This part records a search among 16 films that contain aluminium for an electron affinity of 2.7 eV, within 0.1 eV. Each candidate was calculated on its own with PBEsol in GPAW. The structures used here had already been relaxed with PBE. The table below lists the band gap of each candidate, taken from earlier calculations.

| candidate | crystal structure | film | band gap (eV) |
|---|---|---|---|
| Al2GaSb2As(11-20) | P3m1 | 4.3 Å | 1.551 |
| Al3In2N5(11-20) | – | 8 Å, In at the surface | 0.906 |
| GaAlN2(11-20) | P3m1 | 4.8 Å | 1.546 |
| Al3SbAs2(11-20) | P3m1 | 8.3 Å | 0.893 |
| Ga3AlN4(10-10) | – | 11 Å, Al at the surface | 1.650 |
| AlGaInP3(11-20) | P3m1 | 6.0 Å | 0.630 |
| AlBPN(11-20) | P3m1 | 9.5 Å | 1.569 |
| AlGa2SbP2(100) | I-4m2 | 8.1 Å | 0.617 |
| AlInSbAs(11-20) | R3m | 6.6 Å | 0.348 |
| AlBN2(010) | Cm | 5.3 Å | 1.885 |
| AlGaInN3(100) | – | 10 Å, Ga at the surface | 1.030 |
| ScAlInN3(100) | – | 10 Å, Sc at the surface | 1.426 |
| Al2O3(100) | C2/m | 17.4 Å | 4.215 |
| Al2GaAs3(100) | – | 10 Å, As at the surface | 0.776 |
| AlGaInAs3(010) | Cm | 8.3 Å | 1.205 |
| AlGa2P3(11-20) | P3m1 | 5.8 Å | 0.478 |

I chose candidates using a trend from earlier results for films that contain aluminium. Within this group, a larger band gap is mostly accompanied by a smaller electron affinity. I started with AlGaInAs3(010), whose electron affinity came out as 3.9 eV. The result was above the target, so the next run was AlBN2(010), with its larger band gap of 1.885 eV. It gave 3.2 eV. Since the result was too high, the next candidate needed a larger band gap. I chose Al2O3(100), with 4.215 eV, and got 2.7 eV. Since this result is within the tolerance, I stopped here. This is the crystal the search was for.